## Which of the films that contain tin has the ionisation energy I was after

I searched 12 films that contain tin for an ionisation energy of 8.0 eV, with a tolerance of 0.1 eV, calculating one candidate at a time with LDA in CP2K.

I collected the mean nearest-neighbour distance of the candidates from earlier calculations in this table:

\begin{tabular}{lrrr}
\hline
candidate & crystal structure & film & mean nearest-neighbour distance (Å) \\
\hline
Ti3Sn3Se2S10(110) & – & 8 Å, Se at the surface & 2.3828 \\
GeSnTeSe(11-20) & R3m & 4.2 Å & 2.6459 \\
ZrNiSn(110) & half-Heusler & 4.3 Å & 2.4279 \\
SnSO(001) & P2\_13 & 5.7 Å & 2.1438 \\
MgSnO3(0001) & R-3 & 18.8 Å & 2.0001 \\
GeSnS2(010) & Cm & 7.8 Å & 2.4659 \\
Si2Ge2SnC(100) & Imm2 & 3.6 Å & 2.0998 \\
SnPbTeSe(11-20) & R3m & 8.8 Å & 2.8160 \\
TiSnS4(110) & Imma & 10.0 Å & 2.3566 \\
GeSn2C(11-20) & R3m & 7.8 Å & 2.2376 \\
Sn2PbSe3(001) & – & 9 Å, Sn at the surface & 2.8718 \\
SnSiO4(010) & Cmmm & 6.4 Å & 1.8266 \\
\hline
\end{tabular}

Earlier results for films that contain tin suggest that the ionisation energy is mostly lower when the mean nearest-neighbour distance is larger. That guided my choice.

1. First I calculated Sn2PbSe3(001) and got 4.6 eV.
2. That is too low. The next candidate has a smaller mean nearest-neighbour distance. It is SnSiO4(010), at 1.8266 Å, and it gives 8.0 eV.

So this is the crystal I was looking for.